For MgO (rock salt) we set out to find the biaxial strain in the (111) plane at which its minimum direct gap reaches 8.216 eV, within 0.030 eV, by calculation with GLLB-SC in GPAW. All calculations start from structures that had previously been relaxed with PBE. Only the settings -1.6, -0.8, 0, +0.8 and +1.6 % were available for runs, and no values between them have been computed.

Our starting point was 0 %, where the calculation gave 7.979 eV. That was lower than wanted, but one run could not show which way to go, so we probed at +0.8 % as well and found 7.772 eV.

The last two runs, joined by a straight line, point to about -0.92 %. At -0.8 %, the nearest setting we could use, the calculation gave 8.090 eV. From a linear estimate based on the last two runs we expected the target at about -1.43 %, so we ran at -1.6 %, the closest setting available, and obtained 8.198 eV. This lies within the tolerance, so the search ended here after four runs.